Strain along [110] under uniaxial stress as a means of setting the transverse strain of Ga4SbAs3 (P-43m)

For Ga4SbAs3 (P-43m), the strain along [110] under uniaxial stress is sought that yields a transverse strain of -0.39 %, with a tolerance of 0.07 %. Answers are obtained from PBEsol calculations carried out with GPAW. Runs could be performed exclusively at -3, -1.5, +1.5 and +3 %, and no intermediate settings were considered.

The search starts at +3 % and returns -0.74 %.

The value obtained so far is too low. Since a crystal that is stretched in one direction usually shrinks across it, the next run used -1.5 %, which gave 0.39 %.

The straight line through the preceding two runs meets the target at roughly +1.6 %. At the nearest available setting, +1.5 %, the result is -0.37 %.

This value lies within the tolerance, and the search therefore ends after three runs.